We searched for the pressure that brought the change in volume per atom of Ni6Si2Ge (P-6) to -6.7 %, within 0.3 %, using LDA calculations performed with CP2K 2026.2. The grid of settings comprised 5, 10, 15 and 20 GPa only.

Starting at 10 GPa, we obtained -4.2 %. As the first result lay above the target and its dependence on the setting was not yet known, the next run was made at 20 GPa. This gave -7.6 %. The runs at 10 GPa and 20 GPa lay on either side of the target. The next calculation, at 15 GPa, gave -6.0 %. Although the target of -6.7 % fell between the results of the adjacent settings 15 GPa and 20 GPa, neither was within the tolerance. The nearest result was -6.0 %, obtained with 15 GPa. Interpolating linearly gave an estimate of about 17.2 GPa for the target.